The density across crystals of space group F-43m: looking for a given value

There are 15 crystals of space group F-43m to choose from. The target is a density of 9.1 g/cm³, with a tolerance of 0.3 g/cm³. The candidates are calculated one after another with PET-OMat-S in UPET. For all candidates, the mean atomic mass is already available. The following table lists it.

| candidate | mean atomic mass (u) |
|---|---|
| LiScCo4Se8 | 65.7 |
| YHfFe4 | 81.8 |
| Zn2AuGe | 100.1 |
| LaNbAlPbO6 | 56.2 |
| CdAg2Pb | 133.8 |
| Fe2CoSi | 49.7 |
| TiNi4Mo | 63.1 |
| LiTi4CuS8 | 37.0 |
| Be4TeO7 | 23.0 |
| SiGeO4 | 27.5 |
| ScZrGaAu | 100.7 |
| MnAlCoSi | 42.2 |
| Fe2NiSi | 49.6 |
| AlCoAgPt | 97.2 |
| FeCoNiPb | 95.2 |

We use a trend to guide the search. For crystals of space group F-43m, earlier results link a higher mean atomic mass to a higher density in most cases.

The first candidate is AlCoAgPt. Its density comes out as 11.2 g/cm³. The value lies above the target. A crystal with a lower mean atomic mass is therefore next. This is LiScCo4Se8, at 65.7 u. The result is 5.5 g/cm³. From the last two results, a straight line points to a mean atomic mass near 85.6 u. Among those left, YHfFe4 has the closest value, 81.8 u. The calculation gives 9.2 g/cm³. This crystal meets the target. No further candidates need to be checked.